CdHgTeSe (Pmm2): setting the volume per atom through the choice of biaxial strain in the (010) plane

I searched for the biaxial strain in the (010) plane that gives CdHgTeSe (Pmm2) a volume per atom of 30.51 Å³, accepting a deviation of 0.09 Å³. All runs used LDA with CP2K. No settings other than -4.5, -3, -1.5 and 0 % can be used for the runs.

At −1.5 %, the calculation gives 30.27 Å³. Because stretching a crystal usually gives it more volume, and the current value is too low, the appropriate next step is 0 %. The run there gives 30.71 Å³. This concludes the search without success. The results for −1.5 % and 0 % lie on either side of the target of 30.51 Å³, and no setting exists between them, but both miss the tolerance. Closest is 0 %, which gives 30.71 Å³. Linear interpolation puts the target at approximately −0.7 %.